Carbon vacancies in crystals that contain nitrogen: selection by defect formation energy

The aim was to find which of 12 carbon vacancies in crystals that contain nitrogen had a defect formation energy of 2.046 eV, within 0.100 eV. The defect formation energy was calculated with PBEsol in VASP 6.6.1 for one candidate at a time. Values of the outward shift of the neighbours for each candidate were available from earlier calculations and are listed in the following table.

```
candidate,crystal structure,defect,mean outward shift of neighbours (Å)
Hf2Ti4C3N3,Cm,"C vacancy (next to 1 Hf and 5 Ti), cell of 35 atoms",0.11
In4CN3,Pm-3m,"C vacancy, cell of 31 atoms",0.11
HfNbCN,R3m,"C vacancy, cell of 27 atoms",0.10
Zr2Hf2C3N,R-3m,"C vacancy (next to 6 Zr), cell of 31 atoms",0.06
Hf3C2N,I4/mmm,"C vacancy, cell of 29 atoms",0.08
Hf2Ti2C3N,R3m,"C vacancy (site 3 of 3), cell of 31 atoms",0.07
ZrNbCN,P4/mmm,"C vacancy, +3.6% biaxial strain in the (001) plane, cell of 31 atoms",0.13
HfTi2CN2,P-3m1,"C vacancy, cell of 23 atoms",0.10
HfTi3C2N2,Pmm2,"C vacancy (next to 6 Ti), cell of 31 atoms",0.13
ScZr2CN2,P3m1,"C vacancy, cell of 23 atoms",0.08
Zr4CN,Cmmm,"C vacancy, cell of 23 atoms",0.03
Ta6C2N,P312,"C vacancy (site 2 of 2), cell of 26 atoms",0.01
```

Among carbon vacancies in crystals that contain nitrogen, a larger outward shift of the neighbours had been found mostly to go with a lower defect formation energy in earlier results. The search made use of this trend. The search began with the C vacancy in In4CN3, which gave a defect formation energy of -2.925 eV. Being too low, the result led to the choice of the C vacancy in Ta6C2N, a crystal with a smaller outward shift of the neighbours of 0.01 Å, which yielded 2.481 eV. By a linear estimate from the two latest results, the target corresponds to an outward shift of the neighbours of about 0.02 Å. The closest remaining candidate, the C vacancy in Zr4CN at 0.03 Å, yielded 2.443 eV. Being too high, the result led to the choice of the C vacancy in Zr2Hf2C3N, a crystal with a larger outward shift of the neighbours of 0.06 Å, which yielded 1.503 eV. The search, which comprised four runs in total, did not produce the wanted crystal. Its guiding rule and the results obtained up to that point required an outward shift of the neighbours from 0.03 Å to 0.06 Å, and no remaining candidate met this condition. The nearest result, 2.443 eV, belonged to the C vacancy in Zr4CN.